Search over biaxial strain in the (0001) plane for a target volume per atom in CdS (wurtzite)

At which biaxial strain in the (0001) plane does the volume per atom of CdS (wurtzite) reach 26.471 Å³, within 0.030 Å³? Calculations with SevenNet-0 in SevenNet answer this question. At present, runs can be set up at -0.75, 0, +0.75 and +1.5 % only.

Starting at 0 %, the calculation yields 26.267 Å³. Because stretching a crystal usually gives it more volume, a value that is too low calls for a move toward +0.75 %. The run there gives 26.481 Å³. This lies within the tolerance, and the search ends here. By interpolation, the value of exactly 26.471 Å³ corresponds to about +0.715 %.